Finding a target shear modulus among crystals that contain vanadium

This page records a search among 14 crystals that contain vanadium for a shear modulus of 105.8 GPa, within 4.0 GPa. Each candidate is calculated in turn with PET-OMat-S in UPET 0.3.1. Values of formation energy, known for each candidate from previous calculations, are summarised in the following table.

```
candidate      structure  formation energy (eV/atom)
V5MoN6             P-6m2                      -1.102
Zr2Ti2VN5            R3m                      -1.591
V3As2Se3           P-62m                      -0.228
V12FeCoNi2          Fm-3                      -0.170
VMoC                P3m1                      -0.352
HfTi2V2N5           R-3m                      -1.461
VFeNi3Pt3          P-4m2                      -0.272
LiLaVAs2            Pmmm                      -0.694
Ta4V6SiSn          P-3m1                      -0.194
Mg4VN4             P-43m                      -0.395
V4Fe4N              Imm2                      -0.197
VCoSn       half-Heusler                      -0.130
V3MoC2             P-3m1                      -0.428
Ti2V2Si3Ge          Fmm2                      -0.376
```

The candidates were chosen with the help of a trend seen in earlier results for crystals that contain vanadium: where the formation energy is higher, the shear modulus is mostly lower. For V3As2Se3, the first candidate, a shear modulus of 23.1 GPa is calculated. The value lies below the target, and a candidate with a lower formation energy is taken: V5MoN6 (-1.102 eV/atom), which gives 236.6 GPa. The linear estimate from the last two results is a formation energy of about -0.567 eV/atom. The remaining candidate nearest to that is LiLaVAs2, at -0.694 eV/atom, and it gave 44.0 GPa. Search outcome: no match. According to the guiding rule and the values computed so far, the wanted crystal should have a formation energy in the range -1.102 eV/atom to -0.694 eV/atom. No candidate left untested falls within this range. The closest value, 44.0 GPa, was given by LiLaVAs2.